# Tuning the strain normal to the plane of Al2InN3 (Cc) through the biaxial strain in the (010) plane

This search looks for the biaxial strain in the (010) plane at which the strain normal to the plane of Al2InN3 (Cc) equals 0.55 %, with a tolerance of 0.10 %. The calculations are done with PET-MAD-S 1.6 in UPET. Results can be obtained at -1.5, -0.75, +0.75 and +1.5 %, but not at intermediate settings.

Starting at +0.75 %, the calculation returns -0.49 %. So far the result is too low. It is known that a crystal that is stretched in a plane usually gets thinner across it. The search therefore moves to -1.5 %, which gives 1.04 %.

By a linear estimate from the two most recent runs, the target lies at about -0.78 %. At -0.75 %, the nearest available setting, the result is 0.51 %. With the target at 0.55 %, the result falls within the tolerance. The search therefore stops.